# Adjusting pressure to set the minimum direct gap of KTi2BiO6 (P4/mmm)

Calculations with PBE in FLEUR were used to find the pressure that brings the minimum direct gap of KTi2BiO6 (P4/mmm) to 2.437 eV within 0.008 eV. The structures used in these calculations had previously been relaxed with PBEsol. Within this data set, the setting takes the values 0, 2.5, 5 and 10 GPa only.

The search starts at 0 GPa, with a result of 2.277 eV. An end setting was used first and its value is too low. Only one side is left to search, and 5 GPa comes next, with 2.359 eV. A straight line through the last two runs reaches the target at about 9.8 GPa. The nearest available setting is 10 GPa, which gives 2.434 eV. The result agrees with the target of 2.437 eV within the tolerance, so no further runs were made.